The task is to identify which of 13 crystals of four elements has a formation energy within 0.1000 eV/atom of -0.6471 eV/atom, calculating the formation energy with PBE in SIESTA for one candidate at a time. Earlier calculations give the volume per atom of each candidate, listed below.

| candidate | structure | volume per atom (Å³) |
|---|---|---|
| Sr3HfTi2O9 | P4/mmm | 13.0 |
| Ta2CuAgO6 | R32 | 11.9 |
| Cs2NaAgF6 | I4/mmm | 18.0 |
| Sr3HfMn2O9 | P4/mmm | 12.5 |
| Al6SbAs3P2 | Cm | 23.9 |
| BaLaScO4 | I4mm | 15.7 |
| Mg2SiGeO6 | Cm | 10.9 |
| InTlPb2I6 | Amm2 | 43.3 |
| Ba2LaTaO6 | C2/m | 16.6 |
| LuScAl2O6 | R3 | 10.3 |
| Sr2GaCdBi4 | I-4m2 | 30.9 |
| TiTa2PbSe8 | Cm | 28.1 |
| LaScPbO4 | I4mm | 15.2 |

The search draws on a trend seen earlier for crystals of four elements: a larger volume per atom mostly comes with a higher formation energy.

We start with LaScPbO4: -2.7915 eV/atom.

To bring the value up, Sr2GaCdBi4 is chosen for its larger volume per atom of 30.9 Å³. It yields -0.4935 eV/atom.

A straight line through the last two results puts the target at a volume per atom of about 29.9 Å³. Of the remaining crystals, TiTa2PbSe8 comes nearest (28.1 Å³) and gives -0.6172 eV/atom.

This is the crystal the search was looking for.